For TiNbB2 (Amm2), the thickness of a film with (010) faces was sought at which the density of states near the Fermi level equals 0.72 states/eV per atom, within 0.02 states/eV per atom. The answer was obtained from PBE calculations in GPAW. No runs can be made at settings other than 4.9, 6.6, 8.2 and 9.9 Å.

A first run was made at 4.9 Å and gave 1.00 states/eV per atom.

Since the first run already used an extreme setting and its value came out too high, the search could only continue in one direction. The next run was made at 6.6 Å, which gave 0.78 states/eV per atom.

The last step went the right way but not far enough, so 8.2 Å, further on, was run next. It gave 0.73 states/eV per atom.

This lies within the tolerance, and the search was stopped after three runs.